The goal is to find which of 10 crystals of space group P1 has a band gap of 3.3 eV, within 0.2 eV. The band gap is calculated with r2SCAN in the unnamed plane-wave code, one candidate at a time. The atomic positions and cells were relaxed with PBEsol beforehand.

The mean atomic mass does not need to be calculated. The table lists it for every candidate.

| candidate | mean atomic mass (u) |
|---|---|
| Zn2In3Cd3 | 102 |
| Ni4BiAs3P4 | 66 |
| Ge2SnTe2Se | 100 |
| SiGe2SnO8 | 35 |
| LuScSiGeO7 | 39 |
| Zn10TeSe3S6 | 61 |
| Zn4AsPH2O10 | 29 |
| Ta3NbO10 | 57 |
| CoCuAgRh | 83 |
| Al2Ga3InAs4P2 | 62 |

We use a trend to guide the search. For crystals of space group P1, earlier results link a higher mean atomic mass to a smaller band gap in most cases.

The first candidate is SiGe2SnO8. Its band gap comes out as 4.0 eV.

This is too high. The next choice is LuScSiGeO7, which has a higher mean atomic mass of 39 u. Its result is 5.2 eV.

The result for LuScSiGeO7 is further from the target than before. The rule of thumb predicted the opposite. So the mean atomic mass does not explain everything. The search continues from here. Since the value is too high, the search moves to a higher mean atomic mass. The next candidate is Ni4BiAs3P4, with 66 u. It gives 0.0 eV.

Following a linear estimate, the target should lie at a mean atomic mass of about 49 u. No remaining crystal is closer to this than Ta3NbO10, at 57 u. Its result is 3.4 eV.

The result lies within the tolerance. This crystal is the answer, found after four runs.